**Ta (bcc): in-plane stress as a function of biaxial strain in the (001) plane**

The question is at which biaxial strain in the (001) plane the in-plane stress of Ta (bcc) reaches −5.177 GPa, within 0.500 GPa. Calculations with PBE in GPAW answer it. Runs are available only at the following settings: -2, -1, +1 and +2 %.

The search starts at +2 %. The value there is 4.495 GPa.

The value so far is too high. It is known that more stretching needs more tensile stress. The next setting is chosen on the side this points to. That setting is −1 %. It gives −2.589 GPa.

A linear estimate from the last two runs puts the target near −2.1 %. The run is made at −2 %, the closest setting. The result is −5.186 GPa.

With −5.186 GPa, the run at −2 % lies within the tolerance. The search is complete after three runs.